# Data for crystals that contain titanium: locating a given formation energy

Calculations with PBE in GPAW are used to find, among 10 crystals that contain titanium, one whose formation energy is -0.71 eV/atom within 0.10 eV/atom. Candidates are taken one at a time.

Values of the mean nearest-neighbour distance for all candidates, obtained in earlier calculations, are collected in the table below.

```
candidate           mean nearest-neighbour distance (Å)
TiTaNbIr9 (P4mm)                                 2.7513
TiMo (CsCl type)                                 2.7412
TiAgPt2 (P4/mmm)                                 2.8026
TiMoGe (R3m)                                     2.5860
Ti2NbN3 (P-3m1)                                  2.1370
Ti3SnC2 (P6_3/mmc)                               2.2652
BaSrHfTiO6 (I-4)                                 2.1611
Mg2TiSiO6 (R3)                                   1.8767
Ti2GaAs3 (P-6m2)                                 2.6446
Ti2PdPtSiGe (Pmm2)                               2.5567
```

The choice is guided by earlier results for crystals that contain titanium: within that group, those with a larger mean nearest-neighbour distance mostly show a higher formation energy.

1. The first candidate is Ti3SnC2, with a formation energy of -0.83 eV/atom.
2. This is too low, so the next candidate has a larger mean nearest-neighbour distance: Ti2PdPtSiGe, with 2.5567 Å. It gives -0.76 eV/atom.

This is the crystal sought, as its value is close enough to -0.71 eV/atom.